Target: a minimum direct gap of 1.38 eV, within 0.03 eV, among 9 crystals that contain zirconium. Each candidate is calculated with PBEsol+U in Quantum ESPRESSO, one after the other. A prior relaxation with PBEsol provided the crystal structures for these calculations.

Already known for every candidate is the mean atomic mass, listed here:

| candidate | mean atomic mass (u) |
|---|---|
| Sr2ZrTiO6 (P4mm) | 41.0 |
| ZrSiO4 (Cmmm) | 30.6 |
| Ba3ZrTi2O9 (P-3m1) | 49.5 |
| Ba2ZrTiO6 (Pmm2) | 51.0 |
| Ba2ZrTiO6 (P4/mmm) | 51.0 |
| ZrHf3O8 (I-42m) | 62.9 |
| Ca2ZrTiO6 (P4/mmm) | 31.5 |
| Sr2ZrTiO6 (I4/m) | 41.0 |
| ZrTi2Pb3O9 (P4mm) | 63.5 |

Earlier results for crystals that contain zirconium show that those with a higher mean atomic mass mostly have a larger minimum direct gap. The search uses this to choose the next candidate.

1. Calculation of ZrHf3O8 comes first and gives 4.48 eV.
2. Since the value is above the target, a crystal with a lower mean atomic mass is chosen next. This is ZrSiO4, at 30.6 u, and it gives 1.39 eV.

At 1.39 eV, ZrSiO4 meets the target of 1.38 eV. In total, two runs were needed.